**A target density of states near the Fermi level among films with (010) faces that contain tungsten**

Among 10 films with (010) faces that contain tungsten, find one with a density of states near the Fermi level of 1.644 states/eV per atom to within 0.030 states/eV per atom. Each candidate needs its own PBE calculation in VASP. From earlier calculations we have the mean nearest-neighbour distance of all candidates. The table lists them.

```
candidate,crystal structure,film,mean nearest-neighbour distance (Å)
WMoSi4(010),P2_1/m,6.8 Å,2.559
TiW(010),Cmmm,6.8 Å,2.702
PdWSi(010),Pnma,5.5 Å,2.431
TaW2CN2(010),Amm2,8.8 Å,2.136
TiAl6W(010),C2/m,5.7 Å,2.667
ReW(010),–,"9 Å, Re at the surface",2.662
TaW2Mo2(010),Fmm2,4.5 Å,2.599
W3Mo(010),Immm,6.8 Å,2.693
Nb2CoW2Mo(010),–,"9 Å, Co at the surface",2.651
Nb2WCN2(010),Amm2,17.7 Å,2.186
```

Among films with (010) faces that contain tungsten, a larger mean nearest-neighbour distance mostly goes with a higher density of states near the Fermi level. We use this to choose the next candidate.

Nb2WCN2(010) comes first. Its density of states near the Fermi level is 0.292 states/eV per atom. A larger mean nearest-neighbour distance should bring the value up. So we try TiW(010), at 2.702 Å. The result is 1.630 states/eV per atom. This crystal meets the target of 1.644 states/eV per atom. The search is complete.